## Finding a crystal with a set ionisation energy among films that contain arsenic

For 13 films that contain arsenic, HSE06@PBE calculations in GPAW 26.7.0 determine the ionisation energy one crystal at a time until one matches 4.82 eV within 0.04 eV. We take the crystal structures from relaxations carried out with PBE. From earlier calculations, the band gap of every candidate is known:

```
candidate,crystal structure,film,band gap (eV)
Li3Be5Ag2As5(100),–,"9 Å, Ag at the surface",1.0
As2Te3(100),C2/m,7.0 Å,0.9
Al2InAs3(11-20),P3m1,6.2 Å,1.0
AlGa3InAs5(010),Cm,4.1 Å,2.3
Al2GaSbAs2(010),–,"12 Å, Sb at the surface",1.2
Al4As3P(010),Cm,8.0 Å,1.9
Al3As2P(010),Imm2,18.0 Å,1.7
Al5As4P(100),Imm2,8.0 Å,1.9
Al3Ga3Sb3As2P(10-10),P31m,18.8 Å,1.0
AlIn2As3(100),I-4m2,8.5 Å,1.6
Al2SbAs(11-20),R3m,10.6 Å,1.1
AlGa3As2P2(010),Cm,9.9 Å,1.6
CdAs(001),Pbca,4.1 Å,1.6
```

The search draws on a trend from earlier results: films that contain arsenic with a larger band gap mostly have a higher ionisation energy.

The search begins with AlIn2As3(100), which gives 5.35 eV. The result exceeds the target. We pick Li3Be5Ag2As5(100), with a smaller band gap of 1.0 eV, and obtain 4.83 eV. That matches the target of 4.82 eV within the tolerance, and the search ends after two runs.